Screening films with (100) faces for a desired band gap

Among 13 films with (100) faces, a crystal is sought whose band gap is 3.172 eV, within 0.100 eV. Each candidate is calculated in turn with PBE, using CP2K. The mean nearest-neighbour distance of every candidate is known from previous calculations and is tabulated as follows.

```
candidate          crystal structure                     film  mean nearest-neighbour distance (Å)
Si2Ge2AsN3O2(100)                  –  10 Å, As at the surface                                1.759
NbAs(100)                     I4_1md                    8.6 Å                                2.590
TiSiO4(100)                   Pmn2_1                    8.5 Å                                1.740
HfTiSi2(100)                  Pmn2_1                    5.5 Å                                2.495
LaTi2TaO8(100)                 I-4m2                    7.1 Å                                1.871
NiGe(100)                       Pnma                   10.8 Å                                2.386
TiO2(100)                   P4_2/mnm                   11.6 Å                                1.884
NiPtSi2(100)                  Pmn2_1                   10.5 Å                                2.333
ZrSiO4(100)                    I-4m2                    5.6 Å                                1.778
SrTiO3(100)                   I4/mcm                    5.5 Å                                1.979
SrAgSeF(100)                  P4/nmm                    4.2 Å                                2.548
TaNbAsP(100)                    Imm2                   11.8 Å                                2.515
ZrHfO4(100)                     Cmmm                    6.8 Å                                1.989
```

Within films with (100) faces, earlier data show that crystals with a larger mean nearest-neighbour distance mostly have a smaller band gap. This is used to direct the search.

Starting with TaNbAsP(100), the result is 0.000 eV.

Since the result is too low, ZrSiO4(100) is chosen next for its smaller mean nearest-neighbour distance of 1.778 Å. The result is 3.096 eV.

This crystal is the one sought, and the search ends here.